The question is which of 11 crystals that contain lithium has a density of 8.6 g/cm³, within 0.2 g/cm³. The density is calculated with optB86b-vdW in VASP 6.6.1, one candidate after the other. Each candidate's mean atomic mass is already known. It is listed below.

```
candidate	structure	mean atomic mass (u)
LiCdAu6	P4/mmm	162.65
Li2CdIr	F-43m	79.63
Li2MgZrO4	I-4m2	24.18
Li2InIr	F-43m	80.23
LiNbO3	R-3	29.57
Li2GaRhO4	P-3m1	31.31
LiY2MgNi	Cmmm	53.55
LiAl	Fd-3m	16.96
LiGaGe	half-Heusler	49.76
Li2ScRhO4	P-3m1	28.22
LiZn	CsCl type	36.16
```

The choice follows a trend seen in earlier results for crystals that contain lithium. When the mean atomic mass is higher, the density is mostly higher too. First candidate: Li2GaRhO4. Result: 4.6 g/cm³. This is too low. So a crystal with a higher mean atomic mass is next: Li2CdIr, with 79.63 u. It gives 8.5 g/cm³. This is the one that was looked for. The search stops after two runs.